The aim is to find the pressure that brings the band gap of HgSe (P3_221) to 1.290 eV, within a tolerance of 0.010 eV. The calculations are carried out with G0W0@PBE in ABINIT. The crystal structures were relaxed beforehand with r2SCAN+D3(BJ). No settings other than 0, 0.5, 1 and 2 GPa could be computed in this series.

The initial run at 0 GPa returned 1.398 eV. Because the first run was made at the extreme setting and its result was too high, the search can proceed in one direction only. The run at 1 GPa followed and gave 1.217 eV. A linear estimate from the last two results places the target near 0.60 GPa. The run at 0.5 GPa, the closest setting available, gave 1.294 eV. This result falls within the accepted tolerance around the target of 1.290 eV. No further setting was tested.

The table below records each of these runs in the sequence in which it was performed.

| pressure (GPa) | band gap (eV) |
|---|---|
| 0 | 1.398 |
| 1 | 1.217 |
| 0.5 | 1.294 |